# Finding the right share of Cs replaced by Rb for a chosen lattice parameter a in Cs2AgBiF6 (Fm-3m)

At which share of Cs replaced by Rb does the lattice parameter a of Cs2AgBiF6 (Fm-3m) reach 9.322 Å, give or take 0.004 Å? Calculations with PET-MAD-S 1.6 in UPET can answer that. Only 0, 25, 50, 75 and 100 % are available as settings for the runs.

To begin with, a run at 100 % gives 9.251 Å. The opening run sat at one end of the range of settings, and its value was too low. With only one direction left to explore, we move to 75 %, which produces 9.275 Å. A linear estimate from the last two runs points to about 26 %. The nearest setting we can use is 25 %, and it gives 9.331 Å. Since the runs at 25 % and 75 % bracket the target, we try 50 %, which lies between them, and get 9.309 Å. The target of 9.322 Å turns out to lie in a gap between two neighbouring settings, 25 % and 50 %. Neither result is within the tolerance, so no setting qualifies. The closer one is 25 %, with 9.331 Å, and a straight-line estimate between them places the target at about 35 %.